Using PBE in Quantum ESPRESSO, we look through 11 films that contain bromine one by one for an electron affinity of 3.817 eV, within 0.090 eV. Earlier calculations give the following mean nearest-neighbour distances for the candidates.

| candidate | crystal structure | film | mean nearest-neighbour distance (Å) |
|---|---|---|---|
| BaBrCl(100) | P4/nmm | 12.3 Å | 3.1089 |
| CsCdBr3(10-10) | P6_3/mmc | 20.5 Å | 3.0199 |
| K3BrCl2(001) | Immm | 6.9 Å | 3.2019 |
| Hg2PBr(11-20) | R3m | 4.3 Å | 2.4826 |
| KScBr4(010) | Cmmm | 15.9 Å | 2.7532 |
| ZnCdBrN(11-20) | R3m | 6.9 Å | 2.1387 |
| PbSbBrO2(100) | I4mm | 5.9 Å | 2.3678 |
| WSBr(001) | F-43m | 15.1 Å | 2.4916 |
| CsPbBr3(100) | I4/mcm | 4.2 Å | 3.0796 |
| CuTe2Br(010) | P2_1/c | 4.8 Å | 2.4778 |
| SrBiBrO2(100) | Cmcm | 5.9 Å | 2.4192 |

In earlier work on films that contain bromine, the electron affinity has generally been smaller where the mean nearest-neighbour distance is larger, so we pick candidates with that in mind.

1. Starting with K3BrCl2(001), the result is 1.560 eV.
2. Since the value is too low, a crystal with a smaller mean nearest-neighbour distance comes next. That is SrBiBrO2(100), at 2.4192 Å, and it yields 3.828 eV.

This crystal is the one sought, which ends the search after two runs.